We search 12 crystals that contain cadmium for a band gap of 4.0 eV within 0.1 eV, running PBE0@PBE in GPAW for one candidate after another. Structure relaxation was done earlier, with PBEsol.

The mean atomic mass of each candidate is already known:

```
candidate  structure  mean atomic mass (u)
Y3AlCdS7        P6_3                  52.5
Cd3Te2Se          Cm                 111.9
Cd4Se3S           Pm                  89.8
Cd4SiGeO8       P3m1                  48.5
MgZn4CdO6         C2                  41.2
Cd3Se2S        I-4m2                  87.9
CdHg2Se3          C2                 125.1
BeCd2S3         P3m1                  55.0
ZnCd2Te3      Cmc2_1                 112.2
Cd2SiSnO6         R3                  46.8
ZnCd2F6        P-3m1                  44.9
Mg2ZnCdS4       P3m1                  44.3
```

The choice of candidate follows a trend seen in earlier results for crystals that contain cadmium: a higher mean atomic mass mostly comes with a smaller band gap.

The search begins with ZnCd2F6, whose band gap is 5.9 eV.

Since the value is too high, we choose Cd4Se3S, whose mean atomic mass is higher at 89.8 u. The result is 2.3 eV.

The value falls short. Cd2SiSnO6, with a lower mean atomic mass of 46.8 u, is tried next and gives 4.0 eV.

Cd2SiSnO6 meets the target of 4.0 eV with 4.0 eV, after three runs.